### Finding a target effective electron mass among crystals that contain arsenic

Among 13 crystals that contain arsenic, I searched for the one whose effective electron mass is 0.391 mₑ, with a tolerance of 0.020 mₑ. I calculated the effective electron mass for each candidate in turn using PBEsol in VASP. Earlier calculations give the band gap for every candidate. I list them below.

| candidate | structure | band gap (eV) |
|---|---|---|
| CaHgAsI | Pmm2 | 1.126 |
| Ba2CaAs2 | Cmc2_1 | 0.788 |
| KZnAs | P-6m2 | 0.296 |
| Ag6AsPS6 | R3 | 0.946 |
| Sc4AlGaAs6 | P3m1 | 0.833 |
| Al3AsP2 | C222 | 1.213 |
| As2O5 | Fdd2 | 2.151 |
| Li3As | P6/mmm | 0.841 |
| Al7InSb3As2P3 | Pm | 0.427 |
| Al3Ga2Sb4As | Cm | 0.531 |
| CaBiAsO6 | P312 | 1.618 |
| Na3AsSe3 | R3c | 1.655 |
| Ga2BAsP2 | I-4m2 | 0.300 |

For crystals that contain arsenic, earlier results suggest that the effective electron mass is mostly larger when the band gap is larger. I used this rule to pick candidates.

For Al3Ga2Sb4As, the first candidate, I got an effective electron mass of 0.052 mₑ. This was too low, so I chose a crystal with a larger band gap next: Al3AsP2, whose band gap is 1.213 eV. It gave 0.302 mₑ. Using the last two results for a linear estimate, I expected the target at a band gap of about 1.456 eV. Among the remaining crystals, CaBiAsO6 with 1.618 eV was the nearest, and its result was 0.411 mₑ. This crystal is the one I was looking for, so the search ended there.